To establish the thickness of a film with (110) faces at which the minimum direct gap of HgS (zinc blende) equaled 1.2 eV to within 0.1 eV, a series of PBEsol calculations was run in Quantum ESPRESSO. Only the settings 4.2, 6.2, 8.3 and 10.4 Å were available for the calculations.

The first run, at 8.3 Å, gave 0.7 eV.

The value so far was too low, so a second calculation was performed at 4.2 Å to determine the direction. This gave 1.2 eV.

With this value within the tolerance, the search ended.